The goal is to find the strain along [0001] under uniaxial stress at which the uniaxial stress for ScTe (NiAs type) comes to -0.563 GPa, within 0.100 GPa. I ran PBEsol calculations in CP2K 2026.2 at several settings. Only -2.4, -1.2, +1.2 and +2.4 % are available as settings for the runs, so intermediate values can't be checked directly.

The first run, at +1.2 %, gives 0.675 GPa.

The value so far is too high. Since more stretching needs more tensile stress, the next setting to try is -1.2 %, which gave -0.631 GPa.

That sits within the tolerance of the target, so no further runs are needed. Total: two runs.